For FeNi (R-3m), a lattice parameter a of 4.3585 Å is wanted, within 0.0200 Å. The share of Ni replaced by Pt that gives it is found from PBE calculations in the unnamed code. Only the settings 0, 33.3, 66.7 and 100 % are available for runs.

At 66.7 %, a first value of 4.6102 Å is obtained.
The value is too high. Which way to go cannot be told from one run. A second run at 0 % gives 4.3595 Å.
This lies within the tolerance of the target. The search is finished after two runs.